Calculations with SCAN in VASP were used to find at which pressure the mean nearest-neighbour distance of NiCuPdSn (F-43m) came to 2.619 Å, within 0.002 Å. The runs were restricted to the following settings: 0, 2.5, 5 and 7.5 GPa.

The search began at 0 GPa, where the calculation gave 2.642 Å. 2.5 GPa was tried next and gave 2.630 Å. It had been chosen because the value was too high and because pressure usually brings the atoms closer together.

The straight line through the two most recent results crossed the target near 4.8 GPa. At 5 GPa, the nearest available setting, the result was 2.618 Å. This was within the tolerance, and the search ended.

Each of the runs described above appears in the table below, in the order in which it was made.

| pressure (GPa) | mean nearest-neighbour distance (Å) |
|---|---|
| 0 | 2.642 |
| 2.5 | 2.630 |
| 5 | 2.618 |